Which of 11 sheets that contain manganese has an energy above the bulk of 0.66 J/m², to within 0.02 J/m²? The energy above the bulk is calculated with PBE+D3(BJ) in VASP 6.6.1, one candidate at a time. From earlier calculations, the candidates have the following values of layer spacing.

```json
[
  {"candidate": "MnC2O6", "form": "2 layers", "layer spacing (Å)": 4.8967},
  {"candidate": "Mn4TeSe3", "form": "2 layers", "layer spacing (Å)": 5.8951},
  {"candidate": "MnPbI2Cl2", "form": "2 layers", "layer spacing (Å)": 6.4464},
  {"candidate": "MnAlGaSe4", "form": "2 layers", "layer spacing (Å)": 12.8039},
  {"candidate": "Mn3CrO8", "form": "2 layers", "layer spacing (Å)": 4.5748},
  {"candidate": "VMn2SbTe5", "form": "2 layers", "layer spacing (Å)": 16.2582},
  {"candidate": "VMn3O8", "form": "2 layers", "layer spacing (Å)": 4.5980},
  {"candidate": "MnBiSbTe4", "form": "2 layers", "layer spacing (Å)": 13.3810},
  {"candidate": "MnInBiTe4", "form": "2 layers", "layer spacing (Å)": 13.4044},
  {"candidate": "MnFeTeSe", "form": "3 layers", "layer spacing (Å)": 6.0243},
  {"candidate": "Mn2CrO6", "form": "2 layers", "layer spacing (Å)": 4.6511}
]
```

Earlier results suggest a rule for sheets that contain manganese. Those with a larger layer spacing mostly show a higher energy above the bulk, and the next candidate is picked accordingly.

1. Starting with MnC2O6, the result is 0.10 J/m².
2. Since the value is too low, VMn2SbTe5 is chosen for its larger layer spacing of 16.2582 Å. Its result is 0.66 J/m².

The crystal matches the target of 0.66 J/m², so no further crystals need checking.